Looking through films with (11-20) faces for the target surface energy

We go through 10 films with (11-20) faces one at a time, computing the surface energy with PET-MAD-S 1.6 in UPET 0.3.1, until one lands within 0.1 J/m² of 0.4 J/m². Earlier calculations supply the mean nearest-neighbour distance of the candidates. They appear in the following table.

```
candidate          crystal structure    film  mean nearest-neighbour distance (Å)
Si6GeC(11-20)                   P3m1   9.2 Å                               2.1614
Li4MgHg2Ge(11-20)                R3m  11.4 Å                               2.7195
TaSiC2(11-20)                    R3m   8.0 Å                               1.9011
AlAgTe2(11-20)                  P3m1   8.8 Å                               2.6189
GaInTe2(11-20)                  R-3m   6.3 Å                               2.8233
CaGa2GeTe(11-20)              P6_3mc   6.4 Å                               2.6169
Zn3Hg2SeS4(11-20)                R3m   5.9 Å                               2.3491
Sn2SeS(11-20)                   R-3m   4.1 Å                               2.6559
Zn2HgTe2Se(11-20)               P3m1   8.6 Å                               2.5652
MgTiB4(11-20)                 P6/mmm   4.5 Å                               1.9112
```

Among films with (11-20) faces, a larger mean nearest-neighbour distance mostly goes with a lower surface energy, according to earlier results. The search uses this to pick candidates.

We begin the search at AlAgTe2(11-20), which yields 0.1 J/m². We need a higher value and turn to Zn2HgTe2Se(11-20), with a smaller mean nearest-neighbour distance of 2.5652 Å. It returns 0.2 J/m². The result lies below the target. Next is Zn3Hg2SeS4(11-20), whose mean nearest-neighbour distance is smaller (2.3491 Å), and it yields 0.4 J/m². This is the crystal we want, and the search ends.